Searching films with (11-20) faces for a wanted ionisation energy

The question is which of 11 films with (11-20) faces has an ionisation energy of 5.48 eV, to within 0.02 eV. To answer it, we calculate the ionisation energy candidate by candidate, using WC in PySCF. A different method, PBE, was used earlier to relax the crystal structures.

Before we start, it helps to look at the band gap of each candidate. These values come from earlier calculations:

| candidate | crystal structure | film | band gap (eV) |
|---|---|---|---|
| InBP2(11-20) | P3m1 | 7.3 Å | 0.57 |
| Al5B5As8P2(11-20) | – | 9 Å, P at the surface | 0.34 |
| Al2In2SbP3(11-20) | – | 8 Å, Sb at the surface | 1.29 |
| AlInP2(11-20) | – | 8 Å, P at the surface | 1.46 |
| Al5B5Sb2As8(11-20) | – | 9 Å, Sb at the surface | 0.38 |
| CsKBr2(11-20) | R-3m | 9.9 Å | 3.77 |
| InP(11-20) | wurtzite | 8.4 Å | 1.42 |
| Cd2TeSe(11-20) | P3m1 | 6.8 Å | 1.68 |
| Hg2TeSe(11-20) | P3m1 | 6.9 Å | 1.14 |
| AlInSbP(11-20) | P3m1 | 8.5 Å | 0.89 |
| AlBAs2(11-20) | – | 9 Å, As at the surface | 0.38 |

Here is a helpful pattern from earlier results: among films with (11-20) faces, the band gap and the ionisation energy mostly rise together. So we let the band gap guide our choice.

Our first candidate, InP(11-20), gives 5.42 eV. To bring the value up, we go to a crystal with a larger band gap: Cd2TeSe(11-20), at 1.68 eV. This gives 5.44 eV. Too low. So we look for a larger band gap and choose CsKBr2(11-20), at 3.77 eV. Its result is 5.47 eV. We have found our crystal, so the search is finished.